At which biaxial strain in the (0001) plane does PbI2 (CdI2 type) have a mean nearest-neighbour distance of 3.218 Å, within 0.001 Å? We answer this question with PBE+D3(BJ) calculations in VASP. The calculations are possible at -3.6, -2.4, -1.2 and 0 % and at no other setting.

We start at 0 % and obtain 3.240 Å. The current value is too high, and stretching a crystal usually moves its atoms apart. The next setting is therefore −1.2 %. It returns 3.232 Å. Drawing a straight line through the last two results, we place the target at about −3.3 %. At −3.6 %, the nearest setting we can use, the result is 3.218 Å. The search stops here, with three runs in total, because this value matches 3.218 Å closely enough.